The question addressed is at which strain along [100] under uniaxial stress the mean nearest-neighbour distance of KNbO3 (P4mm) comes to 2.1054 Å, within 0.0006 Å. It is answered with PBEsol calculations in VASP 6.6.1. Runs are restricted to 0, +0.8, +1.6 and +2.4 %.

A value of 2.0967 Å results from the initial run at 0 %. Because stretching a crystal usually moves its atoms apart, and the value so far is too low, the search was moved to +1.6 %. A value of 2.1052 Å was found. The target of 2.1054 Å is thereby met within the tolerance. No further runs are needed.